This search aims to identify, among 14 crystals that contain yttrium, one whose bulk modulus equals 97 GPa within 4 GPa. The bulk modulus of each candidate is computed individually with SevenNet-l3i5 in SevenNet 0.13.0.

The volume per atom of each candidate is known from earlier calculations and is listed below.

```
candidate,structure,volume per atom (Å³)
YAl2InN4,P2/m,11.1
BaYO3,Imma,17.4
YSc2AlN4,I4/mmm,11.8
Y2TaNbO8,C2,12.7
LaLuY2O6,Pm,14.3
GdY2Fe9,R3m,15.4
Ce2LuYO6,P3m1,14.5
NdYTa2O8,P2,13.1
YScGaN3,P3m1,12.1
Y3Sb2As,Immm,28.3
La5YO9,P3m1,16.2
Y2Sc3N5,R-3m,12.8
La2YH6F3,R-3m,15.8
YPO4,I4_1/amd,12.3
```

Among crystals that contain yttrium, earlier results indicate that a larger volume per atom mostly goes with a lower bulk modulus. The search uses this as a guide.

For Y2Sc3N5, the first candidate, the result is 175 GPa. The result lies above the target. Moving to a larger volume per atom, the next candidate is BaYO3 (17.4 Å³), which gives 94 GPa. This crystal is therefore the one sought, and the search ends here.